The biaxial strain in the (100) plane at which the Fermi velocity of ZrCu (Cmcm) reaches 2.426 ×10⁵ m/s, within 0.007 ×10⁵ m/s, is sought here by calculations with optB86b-vdW in VASP. The crystal structures had previously been relaxed with r2SCAN. The settings considered here are restricted to -3, -1.5, 0, +1.5 and +3 %.

The first run, at 0 %, yields 2.373 ×10⁵ m/s. As the value lies below the target and one run alone does not indicate the trend, −1.5 % is tried next, giving 2.399 ×10⁵ m/s. A linear estimate from the last two runs places the target near −3.1 %. The closest setting available is −3 %, and it yields 2.427 ×10⁵ m/s. The result is therefore sufficiently close to the target of 2.426 ×10⁵ m/s, and no further runs were needed.